**Search among crystals of space group I-4 for a given band gap**

Search among 12 crystals of space group I-4 for a band gap of 1.4 eV, within 0.1 eV. Each candidate is calculated separately with PBEsol, using CP2K 2026.2. Earlier calculations give the volume per atom for each candidate, as listed below.

<table>
<tr><th>candidate</th><th>volume per atom (Å³)</th></tr>
<tr><td>Al4GaN5</td><td>10.80</td></tr>
<tr><td>TlGe2SbN4</td><td>15.05</td></tr>
<tr><td>SrCaTiSnO6</td><td>12.35</td></tr>
<tr><td>Sn9C</td><td>31.45</td></tr>
<tr><td>AlGaHgS4</td><td>22.26</td></tr>
<tr><td>LiZnPTe4</td><td>30.63</td></tr>
<tr><td>Ag2SnPbTe4</td><td>36.93</td></tr>
<tr><td>ZnIn2S4</td><td>23.44</td></tr>
<tr><td>RbK2TaO8</td><td>15.60</td></tr>
<tr><td>TlGe2BiN4</td><td>15.27</td></tr>
<tr><td>CdAgAuSiS4</td><td>21.62</td></tr>
<tr><td>WMoPb2O8</td><td>15.21</td></tr>
</table>

For crystals of space group I-4, earlier results indicate that the band gap is mostly smaller where the volume per atom is larger. The choice of candidates follows this trend. The search begins with WMoPb2O8, which gives 2.7 eV. The last result is too high, so the next candidate has a larger volume per atom: ZnIn2S4, with 23.44 Å³. It gives 1.4 eV. This crystal meets the target 1.4 eV within the tolerance, so it is the one sought. The search ends after two runs.